# Searching among crystals of three elements for a target elastic constant C11

The question is which of 10 crystals of three elements reaches an elastic constant C11 of 334 GPa, to within 9 GPa. Each candidate is calculated in turn using vdW-DF-cx in VASP 6.6.1. Values of mean nearest-neighbour distance from earlier calculations are collected for all candidates in the following table.

```
candidate,structure,mean nearest-neighbour distance (Å)
AlGaNi2,Heusler,2.488
Zn2AgAu,Heusler,2.711
ScZn2Au,Heusler,2.744
LaNbO3,cubic perovskite,2.197
BaNbO3,cubic perovskite,2.224
LiZn2Au,Heusler,2.665
ZrGeO3,cubic perovskite,2.220
GeSnO3,cubic perovskite,2.175
HfGeO3,cubic perovskite,2.200
TiGeO3,cubic perovskite,2.084
```

Earlier results for crystals of three elements show that those with a larger mean nearest-neighbour distance mostly have a lower elastic constant C11. This was used to guide the choice of the next candidate.

ScZn2Au is calculated first, with a result of 137 GPa.

This is too low, so a crystal with a smaller mean nearest-neighbour distance is next: ZrGeO3, whose mean nearest-neighbour distance is 2.220 Å. It gives 338 GPa.

The result matches the target of 334 GPa within the tolerance, so this crystal is the one sought.